**Cd3Se2S (Cmc2_1): adjusting share of Cd replaced by Mg to reach a set band gap**

We looked for the share of Cd replaced by Mg at which Cd3Se2S (Cmc2_1) has a band gap of 3.6 eV, to within 0.1 eV, using r2SCAN in VASP 6.6.1. The possible settings were 0, 33.3, 66.7, 83.3 and 100 %, and runs were restricted to these.

The search began at 66.7 %. The result was 2.7 eV.

Too low. With only one point the direction was unclear, so we ran a second calculation at 83.3 %, which gave 3.1 eV.

The change was in the right direction and not large enough, so the next run went further, to 100 %, giving 3.6 eV.

It lay within the tolerance, and the search stopped there.